At which biaxial strain in the (0001) plane does the volume per atom of YScAlN3 (P3m1) come to 11.460 Å³, within 0.020 Å³? PBEsol calculations in VASP were used to find out. No runs could be made outside the settings 0, +0.5, +1 and +1.5 %.

Run one was done at +1 % and gave 11.420 Å³. Because stretching a crystal usually gives it more volume, and because the value so far was too low, the search continued with +1.5 %. This run gave 11.506 Å³. The search ended without a match. +1 % and +1.5 % were adjacent settings whose results bracketed 11.460 Å³, yet both fell outside the tolerance. +1 % came closest at 11.420 Å³, and a straight line between the two results reached the target at roughly +1.23 %.